The goal is a volume per atom of 15.3 Å³, within 0.4 Å³, among 10 crystals of two elements. Each candidate is calculated in turn, using PBE in Quantum ESPRESSO. Known values of mean atomic mass for all candidates:

| candidate | structure | mean atomic mass (u) |
|---|---|---|
| NiCu | I4_1/amd | 61 |
| HfGe | zinc blende | 126 |
| InAg | P4mm | 111 |
| AlW3 | Immm | 145 |
| Au2P | cubic Laves | 142 |
| MnPd | R-3m | 81 |
| Mo3Ge | Pm-3n | 90 |
| Ru3W | Cu3Au type | 122 |
| Co7Si4 | P-6m2 | 48 |
| Y2O3 | Pbcn | 45 |

The choice is guided by earlier results for crystals of two elements: where the mean atomic mass is higher, the volume per atom is mostly larger as well.

Starting from AlW3, the calculated volume per atom is 15.8 Å³. With the result too high, we turn to Au2P, which has a lower mean atomic mass (142 u). Result: 19.3 Å³. Against expectation, Au2P took the value away from the target. Clearly more than mean atomic mass matters here, and the search goes on. With the result too high, we turn to InAg, which has a lower mean atomic mass (111 u). Result: 21.7 Å³. The rule of thumb fails for InAg, whose result moved away from the target. Mean atomic mass is not everything, so we keep going. With the result too high, we turn to NiCu, which has a lower mean atomic mass (61 u). Result: 11.3 Å³. The linear estimate from the last two results is a mean atomic mass of about 80 u. MnPd, with 81 u, is nearest among those left and gives 15.2 Å³. Here the search ends, since this is the crystal that was looked for.